Using SevenNet-l3i5 in SevenNet, we look for the biaxial strain in the (0001) plane at which TaNbW5Mo (R3m) has a strain normal to the plane of 2.1 %, give or take 0.2 %. The workflow supports runs at -1.6, -0.8, +0.8 and +1.6 % and at no other settings.

The starting point is +0.8 %, with a result of −1.0 %.

The value so far is too low. Since a crystal that is stretched in a plane usually gets thinner across it, the next setting to try is −1.6 %, which gave 2.0 %.

That is within the tolerance, so the search stops here.